Setting the mean nearest-neighbour distance of Mn2ZnTe4 (spinel) by adjusting the biaxial strain in the (111) plane

We want the biaxial strain in the (111) plane at which Mn2ZnTe4 (spinel) has a mean nearest-neighbour distance of 2.6782 Å, give or take 0.0020 Å, and find it with PBE in GPAW 26.7.0. The runs are restricted to -1.5, -0.75, 0, +0.75 and +1.5 %. No other settings can be used.

The search begins with a run at 0 %, giving 2.6968 Å.

The value so far is too high. Since stretching a crystal usually moves its atoms apart, the next run moves to -0.75 %, which gives 2.6873 Å.

Drawing a straight line through the last two results puts the target at roughly -1.47 %. We therefore run at -1.5 %, the closest setting available, and get 2.6780 Å.

This meets the target of 2.6782 Å within the tolerance, so no further runs are needed.

For reference, all runs are set out here in chronological order.

| strain (%) | mean nearest-neighbour distance (Å) |
|---|---|
| 0 | 2.6968 |
| -0.75 | 2.6873 |
| -1.5 | 2.6780 |